Finding the biaxial strain in the (0001) plane that gives PdTe2 (CdI2 type) the wanted density

For PdTe2 (CdI2 type), the density is to be brought to 7.89 g/cm³, within 0.01 g/cm³, by varying the biaxial strain in the (0001) plane. Calculations with PET-MAD-S 1.6 in UPET supply the values. Calculations are available only at -2.4, -1.2, 0, +1.2 and +2.4 %.

At 0 %, the starting point, the result is 7.91 g/cm³. It is established that stretching a crystal usually lowers its density. With the value so far too high, the search continues at +1.2 %. The result is 7.84 g/cm³. The results for 0 % and +1.2 %, two neighbouring settings, enclose the target of 7.89 g/cm³, yet neither is within the tolerance. No setting is found. The best available is 0 %, with 7.91 g/cm³. Linear interpolation between the two suggests about +0.3 %.